### Search for an electron affinity target among films that contain gallium

Target: electron affinity = 2.5 eV ± 0.1 eV. Candidates: 12 films that contain gallium. Method: PBE+D3(BJ) in CP2K 2026.2, one candidate per run. Values of band gap for the candidates, from earlier calculations:

| candidate | crystal structure | film | band gap (eV) |
|---|---|---|---|
| Ga5As2P3(110) | – | 10 Å, As at the surface | 0.795 |
| LiGaO2(110) | P4/mmm | 4.2 Å | 1.202 |
| Ga2Se3(010) | Cc | 5.8 Å | 1.436 |
| AlGaBiAs(11-20) | R3m | 4.3 Å | 1.254 |
| GaAlSb2(11-20) | R3m | 8.8 Å | 0.652 |
| Ga2SiGeO7(010) | Cm | 4.1 Å | 0.716 |
| AlGaO3(0001) | R-3 | 8.8 Å | 3.526 |
| CsGaS2(100) | C2/c | 10.7 Å | 2.434 |
| Al2GaN3(010) | Imm2 | 14.1 Å | 2.318 |
| Al2GaAs2P(010) | Imm2 | 12.0 Å | 1.170 |
| Al2GaB3P3N3(10-10) | P31m | 14.3 Å | 1.418 |
| AlGaInSb3(11-20) | P3m1 | 4.4 Å | 1.098 |

In earlier results for films that contain gallium, the electron affinity mostly falls as the band gap rises: a larger band gap goes with a smaller electron affinity. The candidates are chosen accordingly. LiGaO2(110) is calculated first. Its electron affinity is 4.7 eV. The value is above the target, which calls for a larger band gap. CsGaS2(100), at 2.434 eV, gives 2.5 eV. This crystal is the one sought, and the search ends after two runs.